The pressure giving Sr2MgWO6 (I4/m) a minimum direct gap of 3.157 eV (within 0.010 eV) is sought. Each run uses PBE in SIESTA. Runs are available only at 0, 5, 10 and 20 GPa.

Start at 0 GPa. Result: 2.948 eV. Result of the first run is below the target. That run already sat at the limit of the range, so the search can only move one way. 10 GPa gives 3.063 eV.

Estimate by straight line: 18.2 GPa. Next run at 20 GPa: 3.162 eV. That meets the tolerance. No further runs needed.